Here we search for one setting. What biaxial strain in the (0001) plane brings the density of CaZn2P2 (P-3m1) to 4.052 g/cm³? We accept any result within 0.010 g/cm³. The runs use VASP with PBEsol. Our choice is limited to -2, -1, 0, +1 and +2 %. Any other setting is outside what we can compute.

We begin with a run at −2 %. It returns 4.295 g/cm³. We are too high at the moment. Recall that stretching a crystal usually lowers its density. This points us to 0 %, which gives 4.171 g/cm³.

Draw a straight line through the last two runs. It reaches the target at about +1.9 %. The nearest available setting is +2 %. It gives 4.055 g/cm³. The result lies within the tolerance. The search is over after three runs.